### Tuning the density of GeSiC2 (R3m) by biaxial strain in the (11-20) plane

For GeSiC2 (R3m), we look for the biaxial strain in the (11-20) plane that gives a density of 4.385 g/cm³ within 0.010 g/cm³, using SevenNet-l3i5 calculations in SevenNet. The setup permits runs at -3.6, -2.4, -1.2 and 0 %. No intermediate or further settings enter the calculation.

We start at 0 % and obtain 4.322 g/cm³. The current value is too low. Since stretching a crystal usually lowers its density, the search moves to -2.4 %, which gives 4.451 g/cm³. A straight line through the two latest runs points to about -1.2 %. The closest available setting, -1.2 %, returns 4.386 g/cm³. The value falls within the tolerance. We stop the search.

The table below lists all runs described above, in the order in which we make them.

| strain (%) | density (g/cm³) |
|---|---|
| 0 | 4.322 |
| -2.4 | 4.451 |
| -1.2 | 4.386 |